Using VASP at the r2SCAN level, we looked for a crystal among 10 crystals that contain aluminium whose phonon-limited hole mobility at 300 K is 779 cm²/(V s), within 30 cm²/(V s), one calculation at a time. Mobilities combine HSE06 bands (VASP) with GGA electron–phonon couplings (Quantum ESPRESSO). The table gives the band gap of each candidate, taken from earlier calculations.

| candidate | band gap (eV) |
|---|---|
| AlAs (wurtzite) | 2.11 |
| AlCdAsSe (R3m) | 1.61 |
| Al2PN (Pmc2_1) | 1.00 |
| Al2GaSbP2 (Imm2) | 1.08 |
| Al2GaAsP2 (Imm2) | 1.77 |
| Al2InAs3 (I-4m2) | 1.58 |
| Al2GaBiAs2 (I-4m2) | 0.70 |
| CaAl2C2 (P-3m1) | 1.11 |
| AlGa3Sb4 (P-43m) | 0.67 |
| AlN (P4_2/mnm) | 4.53 |

Going by earlier results for crystals that contain aluminium, candidates with a larger band gap should mostly have a lower phonon-limited hole mobility at 300 K, so the choice is made on that basis. We began with Al2PN, which gives 115 cm²/(V s). The result is below the target, so we moved to AlGa3Sb4, whose band gap is smaller at 0.67 eV. It gives 790 cm²/(V s). That identifies the crystal sought, and no further candidates are needed.